Calculations with PBE in Quantum ESPRESSO 7.5 are used to determine the strain along [11-20] under uniaxial stress at which Mg2ZrTiS6 (R3) reaches a minimum direct gap of 1.26 eV, allowing a deviation of 0.01 eV. Calculations are available only at -3, -2, -1 and 0 %, so the answer can be given only in terms of these settings.

The first run, at -1 %, gives 1.36 eV.

This is too high, and a single run does not show in which direction the setting should move, so a second run is made at 0 %, giving 1.39 eV.

Since the step went in the wrong direction, a run on the opposite side, at -2 %, follows. It gives 1.31 eV.

A linear estimate based on the last two runs puts the target near -3.3 %. Since the closest setting available is -3 %, the run is made there, with a result of 1.26 eV.

With this value inside the tolerance, the search is complete, having taken four runs in total.